At which biaxial strain in the (100) plane does Pb6Te3Se2S (C2) reach a mean nearest-neighbour distance of 3.018 Å, within 0.001 Å? We answer this with PBE calculations in VASP 6.6.1. The available settings are 0, +0.8, +1.6 and +2.4 %, and runs are limited to these.

First, at 0 %: 3.042 Å.

Starting from an extreme setting left just one direction open once the first value proved too high. Next in line is +0.8 %, which yields 3.027 Å.

Linearly, the last two runs point to about +1.28 %. Running at +1.6 %, the nearest available, yields 3.019 Å.

This lies within the tolerance of the target, so the search ends after three runs.